One of 8 crystals that contain niobium with a density of 8.41 g/cm³, within a tolerance of 0.10 g/cm³, is sought. The candidates are calculated in turn with MACE-MPA-0, using MACE.

The mean atomic mass of each candidate is already known and is listed in the table below.

| candidate | structure | mean atomic mass (u) |
|---|---|---|
| Nb2CrFe | P4/mmm | 73.41 |
| Na2TaNbS6 | R3 | 51.22 |
| Nb3AlCN3 | Pmm2 | 44.97 |
| Li4TaNbVBiO12 | R3 | 37.68 |
| TaNb3P4 | Pm | 72.95 |
| Ti2NbVN4 | C2/m | 36.95 |
| Nb2GaRh | Pmmm | 89.61 |
| NbSiO4 | I4_1md | 30.83 |

The choice is guided by a trend seen in earlier results for crystals that contain niobium: among them, a higher mean atomic mass mostly goes with a higher density.

A value of 6.98 g/cm³ results for Nb3AlCN3, the first candidate. The value is too low. The next candidate is therefore TaNb3P4, whose mean atomic mass is higher, at 72.95 u, and for which 7.15 g/cm³ is obtained. To raise the result, a crystal with a higher mean atomic mass is required, and Nb2GaRh, with 89.61 u, is selected. It gives 9.20 g/cm³. The value is too high. The next candidate is therefore Nb2CrFe, whose mean atomic mass is lower, at 73.41 u, and for which 8.27 g/cm³ is obtained. The search closes without a crystal being identified. From the values computed so far and from the guiding rule, a mean atomic mass between 73.41 u and 89.61 u is indicated for the sought crystal. No candidate that remains untried lies within this range. The nearest value, 8.27 g/cm³, was found for Nb2CrFe.